# Finding the biaxial strain in the (001) plane that gives CoCu6Ag (P4/mmm) a chosen density

At what biaxial strain in the (001) plane does the density of CoCu6Ag (P4/mmm) reach 9.17 g/cm³, within 0.01 g/cm³? Calculations with PBE in Quantum ESPRESSO 7.5 answer this. For this search, the available settings are -3, -2, -1 and 0 %. Values in between cannot be calculated.

Run one is at -3 %. It yields 9.26 g/cm³. Our value is too high. Because stretching a crystal usually lowers its density, the search moves toward -1 %. That run gives 9.13 g/cm³. A straight line through the last two runs reaches the target near -1.6 %. The closest available setting is -2 %. It gives 9.19 g/cm³. The search ends without a match. Settings -2 % and -1 % are neighbours, and 9.17 g/cm³ falls between their results. Both miss the tolerance. Of the two, -2 % comes closest at 9.19 g/cm³. Linear interpolation puts the target near -1.7 %.